At what pressure does the lattice parameter c of TaNbO4 (Cmmm) come to 2.89 Å, within 0.01 Å? Calculations with PBE in VASP will settle this. We should keep in mind that runs can only be made at the following settings: 0, 4, 8 and 12 GPa.

Starting at 8 GPa, we find 2.87 Å. The value so far is too low. Since pressure usually shortens the lattice parameters, the next setting should lie on the side this indicates, and so we take 0 GPa, which gives 2.91 Å. A linear estimate from the last two runs puts the target at roughly 4.0 GPa. The nearest setting is 4 GPa, which gives 2.89 Å. This result is within the tolerance, so the search is finished.